## Searching among crystals that contain iron for a given maximum lasting d-shell moment

Which of 10 crystals that contain iron has a maximum lasting d-shell moment of 2.18 μB, to within 0.10 μB? To answer this, the maximum lasting d-shell moment is calculated for one candidate at a time, with PBEsol+DMFT in w2dynamics 1.1.5 on the bands of Quantum ESPRESSO 7.5. All structures had first been relaxed with PBEsol, and the calculations were then done on them. DMFT describes the paramagnet at 600 K.

Each candidate's maximum instantaneous d-shell moment, known from earlier work of this kind, is given in the table that follows.

| candidate | structure | max. instantaneous moment of a d shell (μB) |
|---|---|---|
| Fe6SiPb | R-3m | 2.59 |
| AlFeO3 | R3c | 4.75 |
| AlFe2Sn | Heusler | 1.69 |
| FeAg2GeSe4 | Pmn2_1 | 3.85 |
| FeGe2 | I4/mcm | 1.83 |
| Fe3Ge | Fm-3m | 2.61 |
| FeSi | P6/mmm | 1.80 |
| Fe2RuSn3 | Imma | 2.50 |
| FeSnPb | Ima2 | 2.20 |
| Fe4Se3S3 | R32 | 1.74 |

Earlier results for crystals that contain iron show that those with a larger maximum instantaneous d-shell moment mostly have a larger maximum lasting d-shell moment. This guides the choice of the next candidate.

The search begins with FeSnPb, for which the calculation gives 1.57 μB. The result is below the target. We therefore move to a larger maximum instantaneous d-shell moment and take Fe3Ge (2.61 μB), which gives 2.35 μB. Assuming a straight line through the last two results gives an estimated maximum instantaneous d-shell moment of 2.52 μB. Of the candidates still open, Fe2RuSn3, with 2.50 μB, is closest. It gives 2.20 μB. This is the crystal that was sought, so the search stops after three runs.